We require a crystal, from 14 crystals that contain zinc, whose volume per atom is 24.88 Å³ (tolerance 0.60 Å³). Each candidate is calculated in turn with SIESTA at the LDA level.

For guidance, the mean atomic mass of each candidate, already known, is tabulated below.

<table>
<tr><th>candidate</th><th>structure</th><th>mean atomic mass (u)</th></tr>
<tr><td>Ba2Ca2Zn3HgO8</td><td>P4/mmm</td><td>54.97</td></tr>
<tr><td>MgZnO2</td><td>C2/m</td><td>30.42</td></tr>
<tr><td>Zn2Cd4TeS5</td><td>C2</td><td>72.36</td></tr>
<tr><td>Zn3Te2Se</td><td>Imm2</td><td>88.39</td></tr>
<tr><td>ZrZnIr2</td><td>Heusler</td><td>135.26</td></tr>
<tr><td>ZrZn4Bi2P2</td><td>P4/mmm</td><td>92.52</td></tr>
<tr><td>ZnTe</td><td>rock salt</td><td>96.49</td></tr>
<tr><td>MnZnCdSe3</td><td>Imm2</td><td>78.27</td></tr>
<tr><td>ZnGeSn2O6</td><td>R3</td><td>47.14</td></tr>
<tr><td>MgZnAsI</td><td>P3m1</td><td>72.88</td></tr>
<tr><td>V2ZnO6</td><td>C2/m</td><td>29.25</td></tr>
<tr><td>BaSrZnWO6</td><td>F-43m</td><td>57.02</td></tr>
<tr><td>Sr2ZnMoO6</td><td>Fm-3m</td><td>43.26</td></tr>
<tr><td>Mg2ZnAsP</td><td>P3m1</td><td>43.98</td></tr>
</table>

In crystals that contain zinc, earlier calculations show the volume per atom tending to be larger when the mean atomic mass is higher. Candidates are chosen with this in mind.

Zn3Te2Se was calculated first and gives 25.97 Å³. Since the value is too high, the search moves to a lower mean atomic mass and takes MnZnCdSe3 (78.27 u), which yields 24.61 Å³. This crystal meets the requirement, and no further candidates need checking.